**Selecting a crystal by formation energy from a set of crystals that contain strontium**

The task is to pick from 15 crystals that contain strontium the one whose formation energy comes within 0.10 eV/atom of -2.41 eV/atom. Calculations with PBE in CP2K 2026.2 are run for one candidate at a time.

Earlier calculations give the volume per atom of each candidate, as listed in the table below.

```
candidate,volume per atom (Å³)
SrZrSnPbO6 (P4/mmm),14.520
Sr2ZrHfO6 (I4/m),14.115
SrNi2As2 (I4/mmm),18.513
SrAlGeH (P3m1),19.807
BaSrHf2O6 (Pmm2),14.412
BaSr3Zr4O12 (Pm),14.611
SrIn2Si2 (I4/mmm),25.200
SrPd2As2 (P4/nmm),20.566
BaSrO2 (P4/mmm),20.329
BaSrHfTiO6 (F-43m),13.555
Sr2SiCO6 (R32),16.059
SrGa2Pd2 (I4/mmm),20.924
BaSrTiPbO6 (Cm),14.261
SrCaCd2 (Heusler),31.982
NaSrIn3P4 (P-43m),28.461
```

Among crystals that contain strontium, earlier results show that a larger volume per atom mostly goes with a higher formation energy. This trend helps us decide which candidate to try next.

The first candidate is SrPd2As2, and its formation energy comes out as -0.75 eV/atom.

The value lies above the target, so the next candidate should have a smaller volume per atom. We take BaSrHfTiO6, with 13.555 Å³, and obtain -3.27 eV/atom.

A linear estimate from the last two points places the target at a volume per atom of roughly 15.948 Å³. We therefore take Sr2SiCO6 (16.059 Å³), the nearest of those left, and obtain -2.47 eV/atom.

With this result the search ends, since the crystal matches the target of -2.41 eV/atom.